At which biaxial strain in the (0001) plane does the strain normal to the plane of ZnCu6Ge (P-6m2) reach 0.6 %, within 0.1 %? PBEsol calculations in GPAW are used to find out. Runs are restricted to -1.6, -0.8, +0.8 and +1.6 %, with no intermediate settings possible.

The first run, at +1.6 %, gives -1.1 %.

The current value is too low. It is known that a crystal that is stretched in a plane usually gets thinner across it. Accordingly, -0.8 % comes next and yields 0.6 %.

With the result this close to 0.6 %, within the tolerance, no further runs are needed. The search took two runs.